We searched 11 films that contain cadmium for one with an electron affinity of 4.05 eV, within 0.03 eV. Each candidate was calculated in turn with PBE in VASP 6.6.1. The table below lists the band gap of each candidate from earlier calculations.

```
candidate         crystal structure                    film  band gap (eV)
ZnCdTeSe(11-20)                 R3m                   6.6 Å           1.51
CdHgTeS(11-20)                  R3m                   6.7 Å           0.99
Cd5Te3Se2(010)                   Cm                   4.6 Å           1.91
Cd5Te3S2(110)                     –  12 Å, S at the surface           0.81
CdHg4S5(100)                  I-4m2                   6.4 Å           0.90
MnCdTe2(100)                 Pmn2_1                   4.6 Å           1.03
CdSb(010)                      Pbca                   8.4 Å           0.61
Cd5Te2Se3(100)                 Imm2                   6.8 Å           1.46
ZnCd3Te2Se2(010)                 Cm                   8.9 Å           1.41
CdHg4Se5(100)                 I-4m2                   4.4 Å           1.20
ZnCd2Te3(11-20)                P3m1                   9.1 Å           1.45
```

The choice of candidates followed a trend from earlier results for films that contain cadmium. In these, the electron affinity mostly falls as the band gap rises.

The first candidate is CdHgTeS(11-20). Its electron affinity is 4.44 eV. The value is too high. The next candidate, ZnCd2Te3(11-20), has a larger band gap of 1.45 eV and gives 3.85 eV. A linear estimate places the target near a band gap of 1.29 eV. The closest remaining candidate is CdHg4Se5(100), with 1.20 eV, which gives 4.26 eV. A straight line through the last two results puts the target at a band gap of about 1.33 eV. Of the remaining candidates, ZnCd3Te2Se2(010) comes nearest (1.41 eV). It gives 4.07 eV. Its value matches 4.05 eV within the tolerance, so this crystal is the one we looked for.